A wanted minimum direct gap among crystals of space group I4/mcm: search notes

I go through 10 crystals of space group I4/mcm one by one, calculating the minimum direct gap with G0W0@PBE in VASP 6.6.1, until one is within 0.4 eV of 4.3 eV. The structures were relaxed beforehand with PBEsol, not with the method used here.

For all candidates the mean atomic mass is known beforehand, as listed here:

| candidate | mean atomic mass (u) |
|---|---|
| NaGaSe2 | 63 |
| SrTiO3 | 37 |
| RbInTe2 | 114 |
| SrTe2 | 114 |
| KAlTe2 | 80 |
| KHF2 | 20 |
| AlTlSe2 | 97 |
| YAlO3 | 33 |
| NaHF2 | 15 |
| NaGaS2 | 39 |

I go by a trend from earlier results for crystals of space group I4/mcm: the ones with a higher mean atomic mass mostly have a smaller minimum direct gap.

Run 1 is KHF2, giving 11.2 eV. Above target, so I go to AlTlSe2, with a higher mean atomic mass of 97 u, and get 1.1 eV. Linear estimate: a mean atomic mass of about 73 u. Among the remaining crystals KAlTe2 comes closest at 80 u. It gives 2.8 eV. The linear estimate from the last two results is a mean atomic mass of roughly 65 u. The closest remaining candidate is NaGaSe2, at 63 u. Result: 2.9 eV. Too low, so next a crystal with a lower mean atomic mass: NaGaS2, at 39 u. It gives 4.2 eV. This is the crystal I was looking for, and the search ends after five runs.